**Determination of the strain along [001] under uniaxial stress at which Si4Ge5Sn (I-4m2) attains a prescribed minimum direct gap**

For Si4Ge5Sn (I-4m2), the strain along [001] under uniaxial stress is sought at which the minimum direct gap amounts to 0.369 eV, with a tolerance of 0.007 eV. Calculations with r2SCAN in VASP serve to find it. The structures used here had previously been relaxed with PBEsol. The settings open to calculation are restricted to -1, 0, +1 and +2 %.

The first run, at 0 %, gives 0.422 eV. This exceeds the target, but one run alone does not reveal how the value responds to the setting. A second run at +1 % gives 0.468 eV.

If the last two runs are joined by a straight line, the target is reached at about -1.2 %. The nearest setting that can be used is -1 %, where the value is 0.373 eV. With this result the target of 0.369 eV is reached within the tolerance, and the search is ended.